The aim here is to find the pressure at which SrMgVO4 (I4mm) has a mean nearest-neighbour distance of 1.941 Å to within 0.002 Å. We address this with MACE-MPA-0 in MACE. Runs are available at 0, 5, 10 and 15 GPa and at no other settings.

Our first calculation was done at 0 GPa. It yields 1.976 Å. The value so far is too high. Since pressure usually brings the atoms closer together, the next run moved to 10 GPa, which gave 1.951 Å.

Following a straight line through the two most recent runs, we expect the target around 14.0 GPa. At 15 GPa, the nearest available setting, we obtain 1.941 Å. That result lies within the tolerance, and no further runs were needed. The search took three runs in total.